## Control of density in Si3N4 (P6_3/m) by share of Si replaced by Sn

For Si3N4 (P6_3/m), the share of Si replaced by Sn is sought at which the density equals 5.0 g/cm³ to within 0.1 g/cm³. Each run uses r2SCAN in VASP. Calculations are available only at 0, 16.7, 50, 83.3 and 100 %.

We start at 83.3 %, which gives 5.7 g/cm³. The result is too high. With only one point the direction is unknown, so the next run is at 16.7 %, giving 3.9 g/cm³. A straight line through the last two runs reaches the target at about 57 %. The nearest available setting is 50 %, which gives 4.9 g/cm³. This meets the target of 5.0 g/cm³ within the tolerance, and no further runs are needed.